**Which of the crystals of three elements has the band gap we want**

Which of these 12 crystals of three elements has a band gap of 0.92 eV, within 0.10 eV? We'll check them one by one, using LDA in CP2K 2026.2.

First, the formation energy of each candidate. These come from earlier calculations.

\begin{tabular}{lrr}
\hline
candidate & structure & formation energy (eV/atom) \\
\hline
AlInO3 & R32 & -2.51 \\
Ge2SeS & Pmc2\_1 & -0.26 \\
Ga3InS4 & P3m1 & -0.72 \\
CoCuSb6 & Pmn2\_1 & 0.09 \\
Hg3Pb2Te5 & I-4m2 & -0.09 \\
Ag3SiP7 & P2\_1/m & -0.08 \\
ZnSn3O4 & Amm2 & -1.32 \\
Si7Ge4C & Cm & 0.19 \\
Al3BP4 & Cc & -0.44 \\
MgSnO3 & R-3 & -2.28 \\
GaInTe2 & P4/mmm & -0.26 \\
Ti2AlB6 & R-3m & -0.77 \\
\hline
\end{tabular}

Earlier results on crystals of three elements tell us something. Formation energies and band gaps mostly move in opposite directions there. A higher formation energy points to a smaller band gap. That guides the search.

Start with Si7Ge4C. It comes out at 0.00 eV.

Below target. Next is Ga3InS4, whose formation energy is lower, at -0.72 eV/atom. We get 1.19 eV.

Draw a straight line through the last two results. Target at a formation energy of about -0.51 eV/atom. So we take Al3BP4, whose formation energy is -0.44 eV/atom. That gives 0.98 eV.

This crystal fits. The search ends here.